# Matching the shear modulus of ScSb (rock salt) to a target value through the share of Sb replaced by As

The share of Sb replaced by As at which the shear modulus of ScSb (rock salt) reaches 39.96 GPa, within 1.00 GPa, is sought by calculations with PBEsol in VASP 6.6.1. No settings other than 0, 25, 50, 75 and 100 % were considered in the runs.

The first calculation, at 75 %, results in 49.83 GPa. The value is too high. Since one run does not show which way to go, a second run is made at 100 %, giving 56.76 GPa.

The target is estimated at about 39 % by a straight line through the last two points. A run at 50 %, the nearest available setting, gives 45.10 GPa. A linear estimate from the last two runs places the target at about 28 %, so the nearest available setting, 25 %, is used. It gives 40.20 GPa. The target of 39.96 GPa is met within the tolerance, and the search is stopped.